The strain along a shortest lattice vector under uniaxial stress that brings MoS2 (single layer) to the wanted minimum direct gap

For MoS2 (single layer), I look for the strain along a shortest lattice vector under uniaxial stress at which the minimum direct gap comes to 2.14 eV, within 0.01 eV, using HSE06 in VASP 6.6.1. Before these calculations, PBEsol serves to relax the crystal structures. Keep in mind that the setup allows 0, +0.75, +1.5 and +3 % and nothing else.

My first run is at 0 %. It gives 2.31 eV. The first run was made at an extreme of the available settings, and the value obtained was too high. Only the settings on one side therefore remain, and +1.5 % is taken next. It gives 2.23 eV. A straight line through the last two runs reaches the target at about +3.19 %. The nearest setting available is +3 %, and it gives 2.14 eV. It falls within the tolerance, which ends the search after three runs.